The question is which of 10 crystals that contain sulfur reaches a minimum direct gap of 1.28 eV, within 0.08 eV. I compute the candidates one by one with GLLB-SC in GPAW. The calculations start from structures previously relaxed with PBE.

I already have the mean atomic mass for every candidate, as listed here.

```
candidate,mean atomic mass (u)
Zn3HgS4 (P3m1),66
AlGaCdS4 (P2),48
TlBiS2 (R-3m),119
ScTlS2 (P6_3/mmc),78
Zn2Hg2SeS3 (P3m1),88
Ge5Te3SeS (Cm),86
Zn3Te2S (I-4m2),81
Cd2PbSe2S (Imm2),104
Cd2SeS (R3m),84
GaInAg2S4 (I-4),66
```

In earlier results for crystals that contain sulfur, the minimum direct gap mostly falls as the mean atomic mass rises, so a higher mean atomic mass points to a smaller minimum direct gap. I picked candidates on that basis.

1. Starting with GaInAg2S4, I obtain a minimum direct gap of 1.69 eV.
2. That is too high, so I take a crystal with a higher mean atomic mass next: ScTlS2, with 78 u. It gives 3.04 eV.
3. The result for ScTlS2 moved away from the target, against the rule of thumb, so the mean atomic mass is not all that counts. I continue the search. Since the value is above the target, I choose Cd2PbSe2S, whose mean atomic mass is higher at 104 u. Its result is 2.88 eV.
4. To bring the value down, I pick TlBiS2, with a higher mean atomic mass (119 u), and get 1.31 eV.

This is the crystal I was looking for.